There are 12 films that contain tin to choose from, and the target is an ionisation energy of 5.37 eV, within 0.10 eV. Each candidate gets its own LDA calculation in GPAW. The atoms sit where a prior relaxation with PBEsol placed them.

Earlier calculations already give the band gap of each candidate, as the table shows.

```
candidate          crystal structure                     film  band gap (eV)
SnO2(110)                     rutile                    6.7 Å            1.1
Ge2SnPb3Te6(110)                   –  10 Å, Ge at the surface            0.4
SnF2(001)                   P4_12_12                    6.1 Å            2.8
Ge2SnTe2Se(010)                   Cm                    6.3 Å            0.5
SnSe(110)                  rock salt                   12.6 Å            0.3
Si6SnC(11-20)                    R3m                    3.7 Å            0.2
Sn2TeS(010)                       Cm                    6.4 Å            0.2
Be5Sn5As4P6(110)                   –  10 Å, As at the surface            0.2
HfSnS3(010)                     Pnma                    3.7 Å            1.9
SnPb2Te2Se(10-10)              P-3m1                   15.4 Å            0.4
SrSnS3(010)                     Pnma                    5.8 Å            1.4
SnSiO4(100)                  P-42_1m                    4.5 Å            2.5
```

Guided by earlier results for films that contain tin, the search relies on the finding that those with a larger band gap mostly show a higher ionisation energy.

The search starts with Sn2TeS(010), which gives 4.43 eV.

To bring the value up, a crystal with a larger band gap is chosen: SnO2(110), at 1.1 eV. It gives 7.93 eV.

Above the target, then. Next in line is SnSe(110), chosen for its smaller band gap of 0.3 eV, and it gives 4.68 eV.

A linear estimate aims at a band gap of about 0.5 eV, and Ge2SnTe2Se(010), at 0.5 eV, is the nearest candidate remaining. It gives 4.81 eV.

In the end, no crystal turned up. Between 0.5 eV and 1.1 eV is where the band gap of the sought crystal ought to fall, according to both the rule behind the search and the values obtained so far, but every candidate not yet tried lies outside that band. The best near miss was Ge2SnTe2Se(010), at 4.81 eV.